Change in volume per atom of Si5Ge (P3m1) as a function of pressure

For Si5Ge (P3m1), the pressure is varied until the change in volume per atom is within 0.200 % of -3.345 %. All runs use Tersoff in LAMMPS. Calculations are available only at 1, 2, 3 and 4 GPa.

At 2 GPa, the first calculation yields -2.025 %. Too high. To find the direction, the next run is made at 1 GPa, giving -1.042 %.

Fitting a straight line to the last two results puts the target near 3.3 GPa. The run at 3 GPa, the closest available setting, gives -2.959 %. The last step moved in the right direction but not far enough. The next run, at 4 GPa, gives -3.849 %. Result: no setting within the tolerance. Neighbouring settings 3 GPa and 4 GPa give values on either side of -3.345 %. The nearer one is 3 GPa, at -2.959 %. Interpolating linearly, -3.345 % would be reached at about 3.4 GPa.

The runs described above are listed below in the order in which they were made.

```
pressure (GPa)  change in volume (%)
2                             -2.025
1                             -1.042
3                             -2.959
4                             -3.849
```